### Screening crystals that contain aluminium for a target Fermi velocity

We search 10 crystals that contain aluminium for a Fermi velocity of 5.1 ×10⁵ m/s, allowing a deviation of 0.2 ×10⁵ m/s. The calculations, one candidate at a time, use PBEsol in VASP.

Earlier calculations already give the volume per atom for each candidate, as listed in the following table.

| candidate | structure | volume per atom (Å³) |
|---|---|---|
| ZrAlCN | P4/mmm | 11.045 |
| Al3Ag | R-3m | 16.262 |
| AlNi | Cmcm | 12.237 |
| ScAlCu2 | Heusler | 14.421 |
| VAlOs2 | Heusler | 13.363 |
| MnAlAgPt | F-43m | 14.785 |
| Al3Co | R-3m | 14.031 |
| AlAu | Fd-3m | 16.798 |
| AlCo2Ru | Heusler | 12.016 |
| AlCoRh | P3m1 | 12.530 |

We can guide the search with a trend seen in earlier results for crystals that contain aluminium: where the volume per atom is larger, the Fermi velocity is mostly higher as well. Our first choice is AlAu. Its Fermi velocity is 8.0 ×10⁵ m/s. Since we are above the target, the next candidate should have a smaller volume per atom. We choose MnAlAgPt, whose volume per atom is 14.785 Å³, and get 6.3 ×10⁵ m/s. From the last two results, a linear estimate gives a volume per atom of roughly 13.364 Å³. Among the candidates left, VAlOs2 is nearest with 13.363 Å³. The result is 3.7 ×10⁵ m/s. A straight line through the last two results puts the target at a volume per atom of about 14.129 Å³. Nearest remaining: Al3Co (14.031 Å³), which gives 5.0 ×10⁵ m/s. This is close enough: Al3Co gives 5.0 ×10⁵ m/s, which meets the target of 5.1 ×10⁵ m/s. In all, we needed four runs.